Target: a volume per atom of 25.66 Å³ for Na2Mg5Sn3 (I4/mmm), within 0.03 Å³, to be reached by adjusting the biaxial strain in the (001) plane. Runs use PBEsol in VASP. The settings open to us are limited to 0, +0.75, +1.5 and +2.25 %.

At 0 % the result is 25.47 Å³. Current result too low, and stretching a crystal usually gives it more volume, so the search moves to +0.75 %. Result: 25.61 Å³.

The last change moved toward the target without reaching it, so +2.25 % is next and gives 25.87 Å³. The results at +0.75 % and +2.25 % bracket the target. A run at +1.5 %, in between, gives 25.74 Å³. Neither +0.75 % nor +1.5 % is within the tolerance, although 25.66 Å³ falls between their results and no available setting lies between them. Best: +0.75 %, 25.61 Å³. Interpolating linearly gives about +1.04 %.